Selection of a crystal by effective hole mass from crystals of four elements

Target: an effective hole mass of 2.44 mₑ, within 0.06 mₑ, among 14 crystals of four elements. Each candidate is calculated in turn with r2SCAN in the unnamed code. Earlier calculations provide the band gaps below for the candidates.

| candidate | structure | band gap (eV) |
|---|---|---|
| Be4CdSe2S3 | R3m | 2.579 |
| Mg2TiSnO6 | R3 | 3.725 |
| AlGa3Te2S4 | Cm | 2.429 |
| MgGeAsN | P3m1 | 1.308 |
| Al2Ga2Sb3As | R3m | 0.693 |
| La2MgSiO6 | R-3 | 4.452 |
| ZrAl2PbO6 | R32 | 2.450 |
| Mg2PbSe2S | P-3m1 | 1.390 |
| CaZnSi2O6 | C2/c | 4.978 |
| MgCd4Te3Se2 | R3m | 0.767 |
| LiMg4B3N6 | Im-3m | 1.935 |
| ZrTi2Pb3O9 | Cm | 2.482 |
| Cs2CuAgO2 | C2/m | 1.411 |
| YSc3AlN5 | R3m | 0.479 |

Earlier results for crystals of four elements show that those with a larger band gap mostly have a larger effective hole mass, which guides the choice.

The search begins with MgCd4Te3Se2, at 0.30 mₑ.

This is too low, so a crystal with a larger band gap is next: CaZnSi2O6, at 4.978 eV. It gives 2.41 mₑ.

The result is within tolerance, and the search ends with this crystal after two runs.